A maximum zone-centre phonon frequency without LO shift of 584.3 cm⁻¹, within 2.0 cm⁻¹, was sought for MoN (NiAs type) by varying the strain along [0001] under uniaxial stress. All runs were performed with PBEsol in VASP 6.6.1. No settings other than -0.5, 0, +0.5 and +1 % can be used in the calculations.

A first run was made at 0 % and gave 588.8 cm⁻¹. The result exceeds the target. Since one run cannot indicate the direction, a further run was made at +0.5 %, which yielded 577.3 cm⁻¹. Between 0 % and +0.5 %, two neighbouring settings, the target of 584.3 cm⁻¹ is passed, but neither result lies within the tolerance. The nearer one belongs to 0 % and amounts to 588.8 cm⁻¹. On a straight line between the two, the target would be reached at about +0.20 %.